The question addressed was which of 13 single layers attains an ionisation energy of 5.05 eV, within 0.09 eV. The ionisation energy was calculated successively for single candidates, using PBE+D2 with Quantum ESPRESSO. All structures had been relaxed previously, using PBE+D3(BJ). Values of band gap from earlier calculations are collected below for all candidates.

```
candidate  band gap (eV)
As2S3              2.154
Sc2Te3             0.392
Sb2Se3             0.814
MoSe2              1.557
GaGeTe             0.944
Nb2O5              2.966
SnS2               1.570
ZrNCl              1.918
ZrBrN              1.853
InTe               1.597
MgBr2              4.847
NbIBrO             0.799
MoS2               1.783
```

Among single layers, a larger band gap has mostly been found together with a higher ionisation energy in earlier results. The choice of the next candidate is guided by this.

As2S3 was calculated first, yielding an ionisation energy of 5.61 eV.

A result above the target was obtained, so InTe was selected, having a smaller band gap of 1.597 eV. The calculation gave 5.47 eV.

Since the last result was too high, a candidate with a smaller band gap was taken. For GaGeTe (0.944 eV), 5.01 eV was obtained.

This crystal is therefore the one that was sought, and the search is ended.